The question here is which of 15 films that contain tin has an ionisation energy of 5.9 eV, within 0.1 eV. The ionisation energy is calculated with PBE in VASP, one candidate at a time. For each candidate the mean nearest-neighbour distance is already known from earlier calculations. These values are collected below.

| candidate | crystal structure | film | mean nearest-neighbour distance (Å) |
|---|---|---|---|
| SrSnSe2(11-20) | R-3m | 6.6 Å | 3.006 |
| K2Sn2SbAs(11-20) | P3m1 | 4.3 Å | 2.930 |
| ZnAg2SnO4(010) | C2/m | 6.4 Å | 2.034 |
| HfSnO4(100) | C2/m | 15.8 Å | 2.064 |
| PbSnS2(10-10) | R-3m | 4.8 Å | 2.639 |
| MgSn2O3(010) | P2_1/m | 4.0 Å | 2.094 |
| CdSnTe3(11-20) | R3m | 8.8 Å | 2.869 |
| MgSnAs2(11-20) | – | 9 Å, As at the surface | 2.582 |
| Sn2Pb3SeS4(11-20) | R3m | 6.4 Å | 2.636 |
| GeSnO4(010) | Cmmm | 13.3 Å | 1.956 |
| SnPb2SeS2(11-20) | P3m1 | 6.4 Å | 2.659 |
| GeSn2Te2Se(11-20) | P3m1 | 6.5 Å | 2.740 |
| SrSnO3(001) | Pnma | 8.7 Å | 2.139 |
| Li2SnN2(10-11) | P-3m1 | 7.6 Å | 2.118 |
| HfNiSn(110) | half-Heusler | 4.3 Å | 2.495 |

Earlier results for films that contain tin show that those with a larger mean nearest-neighbour distance mostly have a lower ionisation energy. This guides the choice of the next candidate.

The first candidate is HfNiSn(110), and its ionisation energy comes out as 4.1 eV. That falls short, so a crystal with a smaller mean nearest-neighbour distance is next. For GeSnO4(010), with a mean nearest-neighbour distance of 1.956 Å, we find 7.4 eV. Joining the two most recent results by a straight line, the target should lie at a mean nearest-neighbour distance of roughly 2.201 Å. We therefore try SrSnO3(001) (2.139 Å) and obtain 5.8 eV. This is the crystal we wanted, and the search ended after three runs.